For NiB (Cmcm), the thickness of a film with (001) faces giving a mean nearest-neighbour distance of 1.9251 Å, within 0.0004 Å, is located through r2SCAN calculations in VASP 6.6.1. The answer must come from runs at 5.9, 7.4, 8.9 and 10.4 Å, since these are the only settings that can be computed.

Run 1 is at 7.4 Å: 1.9238 Å. The result falls short of the target. A second run at 10.4 Å, to find the direction, gives 1.9281 Å.

The runs at 7.4 Å and 10.4 Å bracket the target. At 8.9 Å, between them, the result is 1.9254 Å. The target is met within the tolerance, which ends the search.